The task is to find the pressure at which Al5GaAs3P3 (P3m1) has a volume per atom of 21.15 Å³, within 0.05 Å³. Calculations with GFN1-xTB, run in tblite, provide the answer. The available runs cover 0, 1, 2 and 4 GPa and nothing in between.

The first run, at 0 GPa, gives 21.71 Å³. It is known that pressure lowers the volume per atom. With the current value too high, the search moves to 2 GPa and obtains 21.12 Å³. The value meets the target of 21.15 Å³ within the tolerance. The search is complete after two runs.